The question here is which of the 12 crystals that contain carbon comes to a density of 2.9 g/cm³, to within 0.3 g/cm³. Calculations are done one candidate at a time, with LDA in VASP.

Each candidate's mean atomic mass, known in advance, is as follows.

| candidate | structure | mean atomic mass (u) |
|---|---|---|
| Si6GeSn2C7 | P3m1 | 35.16 |
| SiPbC2 | P3m1 | 64.83 |
| V3CN2 | R32 | 32.14 |
| Na2Hg2TeC | P-6m2 | 97.80 |
| TaNbC | P3m1 | 95.29 |
| ZrTa2C3 | P-3m1 | 81.53 |
| Ti3V2CN4 | R-3m | 31.35 |
| Si3C | Fmm2 | 24.07 |
| Si2CN | R-3m | 20.55 |
| Hf2CN | R-3m | 95.75 |
| TaNbMoC3 | I4mm | 67.64 |
| TaNbVC3 | P3m1 | 60.14 |

Among crystals that contain carbon, a higher mean atomic mass has mostly gone with a higher density in earlier results. The search used this as a guide.

A first calculation for TaNbVC3 returns 9.9 g/cm³. As the result exceeds the target, the next candidate has a lower mean atomic mass. Si3C (24.07 u) yields 2.7 g/cm³. That matches 2.9 g/cm³ closely enough, so the search stops after two runs.